This section seeks the pressure for which Ga2AsP (R3m) attains a maximum zone-centre phonon frequency without LO shift of 243.02 cm⁻¹, allowing a deviation of 2.00 cm⁻¹. The maximum zone-centre phonon frequency without LO shift is calculated with CHGNet 0.3.0 using the chgnet package. Runs were possible at 0, 0.5, 1, 1.5 and 2 GPa only, and the discussion below is confined to these settings.

The first calculation, at 1.5 GPa, gives 264.90 cm⁻¹. Because the value is too high and one run does not show which way to move, a second setting, 1 GPa, is tried. The result there is 254.59 cm⁻¹. A linear estimate based on the last two runs places the target near 0.44 GPa. The closest setting that can be used is 0.5 GPa, and there the result is 243.68 cm⁻¹. The result at 0.5 GPa, 243.68 cm⁻¹, lies within the tolerance of the target, so that three runs suffice.